We have 9 crystals with the fluorite structure and want the one whose minimum optical phonon frequency is 129.92 cm⁻¹, give or take 7.00 cm⁻¹. Using PBEsol in Quantum ESPRESSO, we compute the minimum optical phonon frequency candidate by candidate.

Earlier calculations give us the mean nearest-neighbour distance of every candidate, listed below.

```
candidate  mean nearest-neighbour distance (Å)
ZrSe2                                     2.82
CaCl2                                     2.87
CaF2                                      2.35
ScH2                                      2.05
CaBr2                                     3.05
PtSn2                                     2.79
SnO2                                      2.20
NiCu2                                     2.33
SiO2                                      1.97
```

For crystals with the fluorite structure, earlier results suggest a simple rule: a larger mean nearest-neighbour distance mostly means a lower minimum optical phonon frequency. We follow it here.

1. Our first calculation, for SnO2, gives 311.85 cm⁻¹.
2. Too high, so we move to a larger mean nearest-neighbour distance and try CaF2 (2.35 Å), which gives 250.28 cm⁻¹.
3. Above the target, so we choose PtSn2, whose mean nearest-neighbour distance of 2.79 Å is larger, and obtain 131.29 cm⁻¹.

Close enough to 129.92 cm⁻¹. This crystal is the one we were after.